Here is our question. Which of 13 crystals of space group P4/mmm that contain palladium has a formation energy of -0.8124 eV/atom, within 0.0300 eV/atom? We calculate the formation energy for one candidate at a time, using PBEsol in VASP 6.6.1.

For each candidate, the volume per atom has been calculated before. These values are collected below.

| candidate | volume per atom (Å³) |
|---|---|
| Hf3Pd5 | 16.75 |
| FeCoNi5Pd | 11.11 |
| Y2InPdSn4 | 22.90 |
| MgTiPd2 | 15.68 |
| Fe5Co3Pd2 | 11.90 |
| CoPdSi4 | 13.98 |
| Y2ZnPdSn4 | 21.86 |
| InCuPd2 | 14.97 |
| Sr2ZnPdO4 | 17.05 |
| PdGeO2 | 12.06 |
| Mn2PdRu | 13.41 |
| FeNi5PdRe | 11.58 |
| MnFeNi4Pd2 | 11.93 |

We can use earlier results for crystals of space group P4/mmm that contain palladium. In these, a larger volume per atom usually comes with a lower formation energy. So the volume per atom helps us choose.

1. Our first choice is InCuPd2. For it we obtain -0.4054 eV/atom.
2. This result is too high. So we pick a crystal with a larger volume per atom. We choose Sr2ZnPdO4, whose volume per atom is 17.05 Å³. It gives -1.7058 eV/atom.
3. A straight line through the last two results puts the target at a volume per atom of about 15.62 Å³. Of the remaining candidates, MgTiPd2 comes nearest (15.68 Å³), and it gives -0.6183 eV/atom.
4. A linear estimate from the last two results places the target near a volume per atom of 15.92 Å³. The closest remaining candidate is Hf3Pd5, at 16.75 Å³, giving -0.8054 eV/atom.

That is a match. The crystal meets the target of -0.8124 eV/atom, and the search ends after four runs.